### GaAlP2 (P-4m2): strain along [100] under uniaxial stress needed for a given uniaxial stress

GaAlP2 (P-4m2), uniaxial stress. Want 1.85 GPa, within 0.20 GPa. Will scan strain along [100] under uniaxial stress. PBE calculations in VASP 6.6.1. Settings are limited to -1.5, -0.75, +0.75 and +1.5 %. Other values cannot be run.

Run 1, at −1.5 %, gives −1.98 GPa. −0.75 % is next, because more stretching needs more tensile stress and the value so far is too low. It gives −0.98 GPa.

From a straight line through the last two results: about +1.37 %. Nearest setting, +1.5 %, gives 1.87 GPa. Close enough to 1.85 GPa. Search done after three runs.